### Screening crystals that contain gold by transverse speed of sound

This search covers 12 crystals that contain gold. The goal is a transverse speed of sound of 1.346 km/s, within 0.030 km/s. Each candidate is calculated in turn with PET-OMat-S in UPET. For reference, the table gives the volume per atom of all candidates. The numbers are from earlier calculations.

```
candidate          volume per atom (Å³)
Au5Pd3Sn8 (P-3m1)                22.554
AgAuI2 (R3m)                     35.490
CsRb3Au7Sn2 (R3m)                32.132
ZnFeNiAu (Pmm2)                  13.792
ScAuP (P-62m)                    17.419
CoAu (P4/mmm)                    14.573
InAgAu2Sn4 (P2/m)                25.848
LaAlInAu3 (P2/m)                 21.533
In2Ni2Au (P3m1)                  17.427
RbGa6Au4 (P-6m2)                 20.412
InAu2Pd (P4/mmm)                 17.981
AuPtSn2 (P-3m1)                  22.187
```

Candidates are chosen with one trend in mind. In earlier results for crystals that contain gold, those with a larger volume per atom mostly show a lower transverse speed of sound.

The first candidate is RbGa6Au4. Its transverse speed of sound comes out as 1.533 km/s. The value exceeds the target. The search moves to a larger volume per atom. Au5Pd3Sn8 has 22.554 Å³ and gives 1.248 km/s. By a straight line through the last two results, the target lies near a volume per atom of 21.817 Å³. The next candidate is LaAlInAu3, with 21.533 Å³. It gives 1.647 km/s. This lies above the target. Next is AuPtSn2, whose volume per atom is larger, at 22.187 Å³. Its result is 1.344 km/s. The result is within the tolerance of the target. This crystal is the answer, found after four runs.